# Biaxial strain in its plane required for a target maximum atomic spin moment in NiO (single layer)

Calculations with PBE in Quantum ESPRESSO 7.5 were used to find the biaxial strain in its plane at which the maximum atomic spin moment of NiO (single layer) came to 0.745 μB, to within 0.010 μB. Runs were available for -2, -1, 0, +1 and +2 %, and only for these.

The run at 0 % came first and yielded 0.868 μB. Since the result was too high and a single run gave no direction, a second run followed at +2 %. The result was 0.955 μB. A linear estimate from the last two runs put the target at about -2.8 %. The run was made at -2 %, the closest setting available, and gave 0.741 μB. This lay close enough to 0.745 μB, and the search was ended after three runs.

Every run mentioned above appears in the table that follows, ordered as it was carried out.

| strain (%) | max. spin moment of an atom (μB) |
|---|---|
| 0 | 0.868 |
| 2 | 0.955 |
| -2 | 0.741 |